For ZrNb3C4 (R-3m), the biaxial strain in the (0001) plane giving a density of 7.407 g/cm³, within 0.009 g/cm³, was sought. The runs used CHGNet 0.3.0 in the chgnet package. Runs were available for -1, 0, +1 and +2 %, and only for these.

The first run, at 0 %, gave 7.343 g/cm³. It is known that stretching a crystal usually lowers its density. With the value too low, −1 % was chosen next and gave 7.401 g/cm³. The search ended here, since the result was within the tolerance.